Which of these 11 films that contain arsenic reaches a work function of 5.1 eV, to within 0.1 eV? To find out, we run PBE calculations in CP2K, one crystal after another. For reference, the candidates and their mean nearest-neighbour distances from earlier calculations are:

| candidate | crystal structure | film | mean nearest-neighbour distance (Å) |
|---|---|---|---|
| BaNi2As2(010) | C2/m | 8.4 Å | 2.519 |
| TaAs(110) | I4_1md | 3.6 Å | 2.573 |
| BaRu2As2(101) | I4/mmm | 7.9 Å | 2.633 |
| AlNiPtAs(100) | Pmn2_1 | 5.6 Å | 2.406 |
| RuAs2(100) | Pnnm | 10.9 Å | 2.430 |
| Si2As3P5(11-20) | – | 9 Å, Si at the surface | 2.315 |
| NbAs(100) | I4_1md | 3.4 Å | 2.540 |
| Ge2As3P5(11-20) | – | 9 Å, Ge at the surface | 2.409 |
| CaNi2As2(100) | I4/mmm | 6.2 Å | 2.463 |
| Ba3Zn6Bi2As4(101) | – | 12 Å, Bi at the surface | 2.731 |
| LaNi2As2(100) | P4/nmm | 4.3 Å | 2.474 |

Among films that contain arsenic, a larger mean nearest-neighbour distance has mostly gone with a smaller work function in earlier results, and the search uses this to choose candidates. First up is Ba3Zn6Bi2As4(101). The calculation gives a work function of 3.7 eV. Since we fell short, the next choice is RuAs2(100), with a smaller mean nearest-neighbour distance of 2.430 Å. Its result is 4.8 eV. A straight line through the last two results puts the target at a mean nearest-neighbour distance of about 2.348 Å. Of the candidates left, Si2As3P5(11-20) comes nearest with 2.315 Å, and it gives 5.1 eV. This is the crystal we were looking for, and the search ends here.